Among 9 films that contain arsenic, the task is to find one with an ionisation energy of 5.32 eV, within 0.02 eV. Candidates were run with PBE in Quantum ESPRESSO 7.5, one by one.

Earlier calculations give the following values of band gap for the candidates.

| candidate | crystal structure | film | band gap (eV) |
|---|---|---|---|
| Al4GaAs5(11-20) | R3m | 4.1 Å | 1.8 |
| AlAs(110) | – | 12 Å, As at the surface | 1.0 |
| In4AsP2N(11-20) | R3m | 4.1 Å | 1.5 |
| AlGa2AsP2(11-20) | P3m1 | 4.0 Å | 1.9 |
| Ga5SbAs2P2(11-20) | R3m | 6.1 Å | 0.4 |
| AlGa2AsPN(010) | – | 7 Å, As at the surface | 1.7 |
| GaInAsN(11-20) | P3m1 | 3.8 Å | 1.7 |
| In2AsP(10-10) | – | 8 Å, P at the surface | 1.0 |
| InAs(110) | zinc blende | 6.6 Å | 0.5 |

Within films that contain arsenic, the band gap and the ionisation energy have mostly risen together in earlier results: a larger band gap, a higher ionisation energy. That helps decide where to look.

A first calculation for InAs(110) yields an ionisation energy of 4.90 eV. Below the target, so the search turns to a larger band gap. For AlGa2AsPN(010), with a band gap of 1.7 eV, the result is 5.43 eV. A straight line through the last two results puts the target at a band gap of about 1.5 eV. Of the crystals left, In4AsP2N(11-20) comes nearest (1.5 eV), and it gives 5.35 eV. That is too high, so a crystal with a smaller band gap comes next: AlAs(110), with a band gap of 1.0 eV. It gives 5.31 eV. That settles it. This crystal is the one looked for, after four runs in total.